**Search over biaxial strain in the (001) plane for a chosen band gap of SrTiO3 (cubic perovskite)**

This search sought the biaxial strain in the (001) plane giving SrTiO3 (cubic perovskite) a band gap of 1.76 eV, within 0.01 eV. All runs used PBE with CP2K. Runs were possible only at 0, +1, +2 and +3 %.

Run 1 was made at +2 % and gave 1.71 eV. The value was below the target. With a single run the direction was unknown, so a second run followed at +1 %, giving 1.76 eV. That met the target of 1.76 eV within the tolerance, which closed the search.